In this part we want to find the pressure at which the volume per atom of Si2SnC (Pmm2) reaches 16.3 Å³, within 0.1 Å³. To answer this we ran calculations with PET-OMat-S in UPET. The calculations could be done at 0, 2.5, 5 and 10 GPa only.

At 0 GPa, the result is 17.9 Å³. So far the value is too high. We know that pressure lowers the volume per atom, so the next step was 5 GPa, which gave 17.0 Å³. The linear estimate from the last two runs is about 8.9 GPa. We used 10 GPa, the nearest available setting, which gives 16.3 Å³. This is close enough to 16.3 Å³, and we are done after three runs.